Among 13 films that contain silicon, we look for one with a work function of 5.11 eV, within 0.04 eV. Each candidate is calculated in turn with PBE in Quantum ESPRESSO.

Earlier calculations give the mean nearest-neighbour distance of each candidate:

```
candidate      crystal structure                    film  mean nearest-neighbour distance (Å)
NbSiC2(11-20)                R3m                   9.6 Å                                1.916
Si2GeC5(010)                  Cm                   4.5 Å                                1.651
Si2GeC(11-20)               P3m1                   8.7 Å                                2.068
ZrPtSi2(100)              Pmn2_1                   4.1 Å                                2.518
TiSiGe(001)                 C2/c                   4.4 Å                                2.528
TiSi(010)                   Cmmm                  16.7 Å                                2.641
CoMoSi(001)                 Pnma                  10.4 Å                                2.355
TaVWSi6(001)                   –  13 Å, V at the surface                                2.521
PdPtSi2(010)              Pmc2_1                  12.1 Å                                2.416
NbW2Si6(110)                C2/m                   8.6 Å                                2.526
PtSi4(101)                P4/nbm                   5.4 Å                                2.413
LaPd2Si2(100)             I4/mmm                   4.3 Å                                2.530
ZrHfSi4(100)                Pmma                   7.3 Å                                2.525
```

Earlier results for films that contain silicon show that those with a larger mean nearest-neighbour distance mostly have a smaller work function. This guides the choice among the candidates.

We begin with NbSiC2(11-20). Its work function comes out as 3.95 eV. To raise the result, we choose Si2GeC5(010), whose mean nearest-neighbour distance of 1.651 Å is smaller. The calculation gives 5.10 eV. This result lies within the tolerance, which identifies the crystal being searched for.